# Searching films with (010) faces that contain tellurium for a given ionisation energy

Which of 14 films with (010) faces that contain tellurium has an ionisation energy of 5.61 eV, within 0.07 eV? The ionisation energy is calculated for one candidate at a time with HSE06@PBE in GPAW. The crystal structures had been relaxed beforehand with a different method, r2SCAN. Previous calculations supply the band gap for all candidates. They are listed below.

| candidate | crystal structure | film | band gap (eV) |
|---|---|---|---|
| ZnCdTe2(010) | Cm | 4.4 Å | 2.86 |
| Zn5HgTe6(010) | Cm | 13.0 Å | 2.03 |
| LaAsTe(010) | Pnma | 8.3 Å | 1.34 |
| TlAgTe(010) | Pnma | 4.8 Å | 1.14 |
| Cd4TeSeS2(010) | Cm | 6.4 Å | 2.48 |
| Cd2TeSe(010) | Pmn2_1 | 8.9 Å | 2.00 |
| ZnBeHgTe3(010) | Cm | 8.5 Å | 2.34 |
| GeSnTe2(010) | Cm | 10.7 Å | 0.94 |
| Cd3Te2Se(010) | Imm2 | 13.5 Å | 1.73 |
| MgCd2Te2Se(010) | Cm | 9.0 Å | 2.52 |
| BeCd4Te3Se2(010) | Cm | 4.3 Å | 2.86 |
| MgCdHgTe3(010) | Imm2 | 9.2 Å | 1.99 |
| Zn2BeTeS2(010) | Imm2 | 5.9 Å | 1.75 |
| Ag4TeSe(010) | Pc | 8.7 Å | 1.12 |

Earlier work on films with (010) faces that contain tellurium shows a common tendency. Those with the larger band gap mostly also have the higher ionisation energy. The next candidate is chosen with this in mind.

For Ag4TeSe(010), the first candidate, the calculation yields 5.35 eV. The result falls short of the target. We therefore turn to LaAsTe(010), whose band gap of 1.34 eV is larger. Its value is 4.36 eV. Contrary to the rule of thumb, LaAsTe(010) takes the result further from the target. Other factors besides the band gap must play a part. We go on. Since the value is too low, the next candidate should have a larger band gap. For MgCd2Te2Se(010) (2.52 eV), the result is 6.12 eV. The last two results define a straight line. It reaches the target at a band gap of roughly 2.18 eV, so Zn5HgTe6(010), at 2.03 eV, is next. Its value is 5.53 eV. The value lies below the target. A larger band gap is called for, and ZnBeHgTe3(010), at 2.34 eV, gives 5.60 eV. The target is reached with ZnBeHgTe3(010), which gives 5.60 eV.